Here I looked for the share of Te replaced by S that gives AlTe (rock salt) a volume per atom of 19.663 Å³, allowing a deviation of 0.400 Å³. All runs used r2SCAN in VASP. Since the calculations can only be done at 0, 25, 50, 75 and 100 %, the question really comes down to which of these settings gets closest.

A first run at 100 % gives 17.086 Å³.

Starting at an extreme setting has a useful consequence here: the value was too low, so every remaining candidate lies on the same side. The next run used 75 % and returned 19.418 Å³. Since this is within the tolerance, the search is finished, with two runs in total.